The goal is a density of 5.114 g/cm³ for MoS2 (P6_3/mmc), give or take 0.020 g/cm³. The question is what biaxial strain in the (0001) plane gets there. We use LDA calculations in SIESTA to find out. Runs were possible at a fixed set of settings only. These were -1.5, 0, +1.5 and +3 %.

The first run is at 0 %. It gives 5.243 g/cm³.

It is known that stretching a crystal usually lowers its density. With the value too high, the search turns to +1.5 %. The result there is 5.116 g/cm³.

The value is within the tolerance. No further runs are needed.